Finding the strain along [0001] under uniaxial stress that gives Zn2SeS (P3m1) a wanted minimum direct gap

At which strain along [0001] under uniaxial stress does the minimum direct gap of Zn2SeS (P3m1) reach 1.39 eV, within 0.01 eV? This is answered with PBEsol calculations in GPAW. Only the following settings can be run: -1, -0.5, 0, +0.5 and +1 %.

We start at 0 % and obtain 1.34 eV.

The result lies below the target. To find the direction, a second point is calculated at -1 %. It gives 1.39 eV. That is close enough to the target 1.39 eV, and the search ends after two runs.